The task is to find the pressure at which WGeO5 (I4mm) has a density of 5.06 g/cm³, to within 0.01 g/cm³. The calculations use PET-MAD-S 1.6 in UPET 0.3.1. Keep in mind that runs are possible only at 0, 1.5, 3, 4.5 and 6 GPa.

Our first calculation is at 0 GPa. It gives 5.00 g/cm³.

At this point the value is too low. Recall that pressure raises the density. Following this, we move to 3 GPa, which gives 5.10 g/cm³.

A linear estimate from the last two runs puts the target near 1.8 GPa. We run at 1.5 GPa, the closest available setting, and get 5.05 g/cm³.

With this, we are within the tolerance of the target, and no further runs are needed.